Here the candidates are 13 crystals of space group Cmcm, and the target is a band gap of 4.678 eV within 0.300 eV. We compute it with HSE06 in VASP for one crystal at a time. The crystal structures had been relaxed with r2SCAN before these calculations.

As a guide we use the mean atomic mass, known for all candidates and listed below.

| candidate | mean atomic mass (u) |
|---|---|
| TaNbO5 | 51 |
| BaSr2O3 | 60 |
| NbSi | 60 |
| VGaO4 | 31 |
| Y2HfO5 | 55 |
| MgSiO3 | 20 |
| HfSi | 103 |
| VSe | 65 |
| CuAgS | 68 |
| VCrO4 | 28 |
| CaTi2O5 | 27 |
| CaSO4 | 23 |
| Al3SbAs2 | 59 |

Among crystals of space group Cmcm, a higher mean atomic mass has so far mostly gone with a smaller band gap. This guides the choice of the next candidate. The first candidate is MgSiO3, and its band gap comes out as 7.019 eV. The value exceeds the target. Next is VGaO4, with a higher mean atomic mass, namely 31 u. The calculation gives 4.711 eV. This crystal matches the target of 4.678 eV, and the search ends after two runs.